The task is to find the biaxial strain in the (010) plane at which W3MoTe8 (Pmm2) has a mean nearest-neighbour distance of 2.755 Å, within 0.001 Å. The calculations use rev-vdW-DF2 in VASP 6.6.1. The available settings are limited to -1.5, 0, +1.5 and +3 %.

The search starts at +1.5 %. The result is 2.744 Å.

So far the value is too low. It is known that stretching a crystal usually moves its atoms apart. This points to +3 % as the next setting. The result is 2.755 Å. This meets the target of 2.755 Å. The search took two runs.